Among 9 crystals that contain indium, one with a Fermi velocity of 13.6 ×10⁵ m/s, within 0.4 ×10⁵ m/s, is sought. Calculations use HSE06 in the unnamed code, for one candidate at a time. A separate relaxation with r2SCAN gave the crystal structures used here. Each candidate is listed below with its known mean atomic mass.

```
candidate,structure,mean atomic mass (u)
InNi2Cu,P4/mmm,73.9
InAu3,Pmm2,176.4
Zr2TiIn,P4/mmm,86.3
InAu2Pd,P4/mmm,153.8
Ti2InN,R3m,56.1
InCuAu2,P4/mmm,143.1
InAuPd2,P4/mmm,131.2
La2InSi,Amm2,105.2
InNiSb,half-Heusler,98.4
```

Earlier results for crystals that contain indium show that those with a higher mean atomic mass mostly have a higher Fermi velocity. This guides the choice of candidate.

1. We start with InNiSb. The calculated Fermi velocity is 8.9 ×10⁵ m/s.
2. The value falls short of the target. A higher mean atomic mass is called for. InCuAu2 has 143.1 u and gives 13.8 ×10⁵ m/s.

This is the crystal that was sought.